At which biaxial strain in the (100) plane does the mean nearest-neighbour distance of IrRu3 (Imm2) come to 2.608 Å, within 0.003 Å? This is determined with PBEsol in VASP 6.6.1. No settings other than -1.6, -0.8, 0, +0.8 and +1.6 % were considered in the runs.

At 0 %, the first run yields 2.641 Å.

It is known that stretching a crystal usually moves its atoms apart. As the current value is too high, -1.6 % is run next and gives 2.608 Å. The target is thus met within the tolerance after two runs.